## Selecting a crystal by Debye temperature from crystals of space group P4/mmm

This section looks among 11 crystals of space group P4/mmm for one whose Debye temperature lies within 20 K of 83 K. Each candidate was calculated in turn with MACE-MPA-0 in MACE. For all candidates the mean atomic mass is known beforehand, as shown here.

| candidate | mean atomic mass (u) |
|---|---|
| TiCdSO2 | 45 |
| La2InCu | 114 |
| Ca2TaAlO6 | 38 |
| Ni3IrSi8 | 49 |
| Ba2SrRu3O9 | 54 |
| LaPbBi2 | 191 |
| TiNbC2 | 41 |
| ZrNiSi2 | 52 |
| Ba3Zr2SnO9 | 57 |
| ScPb2AsO6 | 63 |
| MgTiPd2 | 71 |

The choice was guided by earlier results for crystals of space group P4/mmm, in which a higher mean atomic mass mostly came with a lower Debye temperature. I began with Ba3Zr2SnO9, which gave 487 K. To bring the value down, I chose La2InCu, whose mean atomic mass is higher at 114 u. Its result was 182 K. The value was too high. LaPbBi2 has a higher mean atomic mass (191 u) and gave 95 K. This crystal is the one that was sought, and the search ended after three runs.